Using HSE06@PBE in GPAW 26.7.0, we calculate the band gap of 10 crystals of space group Cm one by one until we find a band gap of 3.165 eV within 0.100 eV. The structures used here were not relaxed with the same method: they had been relaxed with PBEsol beforehand.

For each candidate we already have the mean atomic mass, which is shown here.

```
candidate    mean atomic mass (u)
Zn2GeO3                     41.90
Zn2Cd2SeS3                  66.34
Si3Ge3Sn2                   67.45
GeB12C2                     15.09
Si7Ge4Sn                    50.49
Ga5InAs6                    76.08
Ga5SbAs2P2                  68.22
Mg2ZrGeN4                   33.56
SrHfNb2O8                   48.33
Al4GaIn2BN8                 33.13
```

Previous results for crystals of space group Cm indicate that the band gap is mostly smaller when the mean atomic mass is higher. That helps us choose among the candidates.

The first candidate is Zn2GeO3, and its band gap comes out as 2.361 eV. With the value too low, the next choice is Al4GaIn2BN8, which has a lower mean atomic mass of 33.13 u and gives 3.181 eV. The search ends here, since this is the crystal we wanted.